Task: set the strain along [001] under uniaxial stress so that the transverse strain of TiNbN2 (P4/mmm) is -0.15 %, within 0.03 %. Method: PBEsol. Program: VASP. Runs are possible only at -1.6, -0.8, +0.8 and +1.6 %.

The first run, at -0.8 %, gives 0.15 %. The value is too high. We know that a crystal that is stretched in one direction usually shrinks across it. So we move to +1.6 %. The result is -0.27 %. A linear estimate from the last two runs gives about +0.91 %. The run is made at +0.8 %, the nearest setting. Result: -0.14 %. The result is close enough to the target. No further run is needed.